The elastic constant C13 is calculated with GFN1-xTB in tblite for one candidate at a time, until one of 12 crystals of space group P3m1 that contain nitrogen gives 53.3 GPa within 2.0 GPa. From previous calculations, the mean nearest-neighbour distance is available for each candidate. These values are given below.

```
candidate   mean nearest-neighbour distance (Å)
B3P2N                                      1.79
GaB3As2N2                                  1.86
AlIn3P3N                                   2.39
Al2Ga4As5N                                 2.35
B3SbAs2N2                                  1.76
Ga3InAsN3                                  2.11
Al4Ga2As5N                                 2.31
Al2Ga6As7N                                 2.37
Ga2In3AsN6                                 2.07
HfV5CN5                                    2.02
HfTi5CN5                                   2.09
Ga6As5N                                    2.38
```

In choosing among the candidates, use is made of the observation that, for crystals of space group P3m1 that contain nitrogen, a larger mean nearest-neighbour distance mostly goes with a lower elastic constant C13. Al2Ga4As5N is calculated first, giving 35.3 GPa. The result is too low. Al4Ga2As5N, whose mean nearest-neighbour distance is smaller at 2.31 Å, follows and gives 38.9 GPa. A straight line through the last two results puts the target at a mean nearest-neighbour distance of about 2.15 Å. Ga3InAsN3 comes nearest among those left (2.11 Å) and gives 53.4 GPa. This matches 53.3 GPa within the tolerance, so the search is concluded with this crystal.